**Finding the biaxial strain in the (010) plane that gives Ba2LaNbO6 (C2/m) a target mean nearest-neighbour distance**

For Ba2LaNbO6 (C2/m), I want the biaxial strain in the (010) plane that puts the mean nearest-neighbour distance at 2.1909 Å, within 0.0020 Å. The runs use PET-OMat-S in UPET 0.3.1. My calculations cover -1.5, -0.75, 0, +0.75 and +1.5 % and nothing else.

The first run, at 0 %, gives 2.2111 Å. So far the result is too high, and stretching a crystal usually moves its atoms apart. I therefore tried -0.75 % next and got 2.2014 Å.

Drawing a straight line through the last two results, I expect the target at about -1.56 %. At -1.5 %, the nearest setting, I get 2.1910 Å. This is within the tolerance, so I stopped after three runs.